This section determines, by PBEsol calculations in VASP, the pressure for which the lattice parameter c of Sr2HfMnO6 (P4/mmm) is 7.73 Å, within 0.01 Å. Results may be obtained at 0, 5, 10, 15 and 20 GPa, but not at intermediate or other settings.

Starting at 0 GPa, the calculation gives 7.80 Å.

At this stage the result was too high. It is known that pressure usually shortens the lattice parameters. Accordingly, the search moved to 10 GPa, where the calculated value was 7.67 Å.

A straight line through the last two runs reaches the target at about 5.4 GPa. The nearest available setting, 5 GPa, gives 7.73 Å.

This result lies within the tolerance, and the search ended.